Tuning the mean nearest-neighbour distance of CrNiAs (P-62m) by shear strain between [11-20] and [1-100]

The question here concerns CrNiAs (P-62m): for what shear strain between [11-20] and [1-100] is its mean nearest-neighbour distance equal to 2.356 Å, within 0.001 Å? I address it with PBEsol, as implemented in VASP 6.6.1. Calculations are available only at the following settings: 0, +2.25, +4.5 and +6.75 %.

A first calculation at +4.5 % yields 2.362 Å. The value is above the target, and a single run does not show which way to go. A second calculation at +2.25 % gives 2.368 Å.

The straight line through the previous two results meets the target near +6.8 %. I chose +6.75 % as the closest setting and obtained 2.356 Å. The result falls within the tolerance, and three runs were enough to reach it.